Which of 12 crystals that contain bismuth has a density of 5.81 g/cm³, within 0.10 g/cm³? The density is calculated with r2SCAN+D3(BJ) in VASP, one candidate at a time.

Each candidate's mean atomic mass is known beforehand and is given here.

| candidate | mean atomic mass (u) |
|---|---|
| Bi5SbTe7Se2 (P3m1) | 147.9 |
| SrMg2Bi2 (P-3m1) | 110.8 |
| ZnBi2 (P6/mmm) | 161.1 |
| GaBiSb2Te6 (R3m) | 128.8 |
| BiSbTeSe2 (P2/m) | 123.3 |
| BiS2 (C2/m) | 91.0 |
| Mg2CdBi2 (P-3m1) | 115.8 |
| Bi4SeS (P-3m1) | 157.8 |
| Bi3SbTe3Se3 (Cm) | 136.8 |
| BiSb3Te6 (Pm) | 134.0 |
| BiSbTe3 (Cm) | 142.7 |
| BiSb2AsTe5Se (Cm) | 124.4 |

Earlier results for crystals that contain bismuth show that those with a higher mean atomic mass mostly have a higher density. This trend guides the choice of candidates.

A first calculation for BiSbTe3 gives 6.99 g/cm³. This lies above the target. With its lower mean atomic mass of 123.3 u, BiSbTeSe2 is calculated next and gives 6.86 g/cm³. Being above the target, this calls for a lower mean atomic mass. SrMg2Bi2, at 110.8 u, gives 5.83 g/cm³. This result lies within the tolerance, so this crystal is the one looked for.